# Searching among crystals that contain silicon for a given maximum zone-centre phonon frequency without LO shift

This section searches 11 crystals that contain silicon for a crystal with a maximum zone-centre phonon frequency without LO shift of 267.8 cm⁻¹, to within 20.0 cm⁻¹. Each candidate in turn is calculated in the unnamed plane-wave code with PBEsol.

Each candidate has a volume per atom known from earlier calculations. These values appear in the following table.

```
candidate   structure  volume per atom (Å³)
YAlSi2O7           C2                10.927
HfWSi            Ima2                15.998
Si13Sn             R3                20.865
WSiC2          P6_3mc                11.530
LaScSi         I4/mmm                24.318
Si3Ge2SnC2       P3m1                16.794
Si3Ge5            R3m                21.684
CuAgSi       P6_3/mmc                14.306
SrPt2Si        P6_222                19.861
BaMgSi3         I-4m2                21.601
Cu2SiSnP4         I-4                19.028
```

Within crystals that contain silicon, earlier results show the maximum zone-centre phonon frequency without LO shift mostly falling as the volume per atom rises, so that a larger volume per atom points to a lower maximum zone-centre phonon frequency without LO shift. This guides the selection.

A first calculation, for YAlSi2O7, yields a maximum zone-centre phonon frequency without LO shift of 971.1 cm⁻¹. This is too high, so a crystal with a larger volume per atom comes next: LaScSi, with 24.318 Å³. It gives 264.6 cm⁻¹. The crystal sought is therefore this one, found within the tolerance of the target after two runs.